Screening crystals that contain iron for a wanted degree of spin polarisation near the Fermi level

This search goes through 12 crystals that contain iron to find one with a degree of spin polarisation near the Fermi level of 60 %, within 3 %. The degree of spin polarisation near the Fermi level is calculated for one candidate at a time, using rVV10 in the unnamed code.

Earlier calculations give the volume per atom for each candidate:

```
candidate,structure,volume per atom (Å³)
ZnFeO2,P4mm,11.0
FeNi2Br5Cl,P3m1,23.5
FeI2,CdI2 type,31.5
FeBr2,CdI2 type,25.0
Ga2Fe2Se5,P-3m1,22.4
Cd2FeBr5Cl,P3m1,27.2
Mg2FeBr5Cl,P3m1,25.5
NbFeS4,P-6m2,18.5
VFeSe2S2,P-6m2,18.6
Fe2P2Se3S3,Cm,21.2
TaFeSe2S2,P-6m2,19.8
MnFePBr,Pmm2,18.6
```

For crystals that contain iron, earlier results suggest that the volume per atom and the degree of spin polarisation near the Fermi level tend to rise together: a larger volume per atom mostly means a higher degree of spin polarisation near the Fermi level. That guides which candidate to try.

1. The first candidate is FeBr2, and its degree of spin polarisation near the Fermi level comes out as 100 %.
2. Too high, so the next candidate should have a smaller volume per atom. We take VFeSe2S2 (18.6 Å³) and get 28 %.
3. A straight line through the last two results puts the target at a volume per atom of about 21.4 Å³. Of the candidates left, Fe2P2Se3S3 comes nearest (21.2 Å³), and it gives 25 %.
4. For Fe2P2Se3S3, the value went the wrong way despite the rule of thumb. Clearly the volume per atom does not tell the whole story, but we keep going. To bring the value up, we choose a crystal with a larger volume per atom, namely FeNi2Br5Cl (23.5 Å³). The result is 100 %.
5. A linear estimate based on the last two results lands at a volume per atom of about 22.3 Å³. The nearest remaining candidate, Ga2Fe2Se5 (22.4 Å³), gives 62 %.

So this crystal matches within the tolerance, and the search stops here.